The aim is to find which of 12 crystals of space group Amm2 has a formation energy of −0.70 eV/atom, within 0.10 eV/atom. The formation energy is calculated with PBEsol in SIESTA 5.4.2, one candidate at a time.

Each candidate's mean atomic mass is already available, as listed below.

```
candidate      mean atomic mass (u)
Zr2TiMoN2                     59.05
TaCr2WP4                      74.08
GaIn3Sb3As                   106.80
HfTiSi4                       56.45
KNbO3                         36.00
GaIn3Sb3P                    101.30
Ga3Au                        101.53
Cr3Ga2Fe3                     57.87
Ca4Bi2PN                      77.91
Ba2CaZr3O9                    48.83
Al2In4B2SbAs7                 73.82
GaIn3Sb3N                     99.18
```

For crystals of space group Amm2, earlier results show mean atomic masses and formation energies rising together in most cases, and the choice of candidates follows this.

1. We start with Al2In4B2SbAs7, which gives −0.06 eV/atom.
2. To lower the result, Cr3Ga2Fe3 is chosen for its lower mean atomic mass of 57.87 u. It gives 0.03 eV/atom.
3. The rule of thumb fails for Cr3Ga2Fe3, whose result moved away from the target. So the mean atomic mass alone does not determine the outcome. The search continues. Since the value exceeds the target, Ba2CaZr3O9 follows, with a lower mean atomic mass (48.83 u) and a result of −3.54 eV/atom.
4. Linear estimation from the last two results suggests a mean atomic mass near 56.02 u. Among the remaining crystals, HfTiSi4 with 56.45 u is closest and gives −0.67 eV/atom.

With the target of −0.70 eV/atom met within tolerance, this crystal ends the search. In total, four runs were made.